Using PBEsol+D3 in SIESTA, we vary the strain along [0001] under uniaxial stress for ZnO (wurtzite) until its volume per atom comes to 11.631 Å³, within 0.008 Å³. Only the settings -2, -1, 0, +1 and +2 % are available for runs.

The search begins with a run at 0 %, which gives 11.655 Å³. Our value is too high. It is known that stretching a crystal usually gives it more volume. Following that, we try -2 % and obtain 11.565 Å³.

A straight line through the last two runs reaches the target at about -0.5 %. The nearest available setting is -1 %, which gives 11.613 Å³. There is no setting that works here. The target of 11.631 Å³ falls between the results for -1 % and 0 %, two neighbouring settings, and both miss it by more than the tolerance. -1 % is nearer, at 11.613 Å³. A straight-line estimate gives about -0.6 %.